Searching crystals that contain oxygen for a given bulk modulus

Among 10 crystals that contain oxygen we look for a crystal whose bulk modulus is 108 GPa to within 6 GPa. Each candidate is calculated separately with SevenNet-l3i5, using SevenNet 0.13.0.

The formation energy of each candidate is known from earlier calculations and is listed below.

```
candidate    structure  formation energy (eV/atom)
Ba2ScSnO6        Fm-3m                     -2.5394
La3ScO6             R3                     -3.4104
ScIn3Si4O14         C2                     -2.4732
LiLaTi2O6       P4/mmm                     -3.0085
HfTa3O8           Cmmm                     -2.6197
ZrTi2NbO8         C222                     -2.9401
BaCNClO         P2_1/m                     -1.6204
GdGa2InO6           Cm                     -2.0754
ZrGe2S2O4           P1                     -1.5600
In2TeO2         I4/mmm                     -0.9729
```

For crystals that contain oxygen, earlier results suggest that a higher formation energy usually comes with a lower bulk modulus, so the choice follows that trend. For ZrTi2NbO8, chosen first, the result is 163 GPa. The last value is too high. Choosing a higher formation energy leads to ScIn3Si4O14, with a formation energy of -2.4732 eV/atom, which gives 152 GPa. Since the value exceeds the target, we turn to a crystal with a higher formation energy, GdGa2InO6 (-2.0754 eV/atom). Its result is 106 GPa. The search ends here after three runs: this crystal meets the target.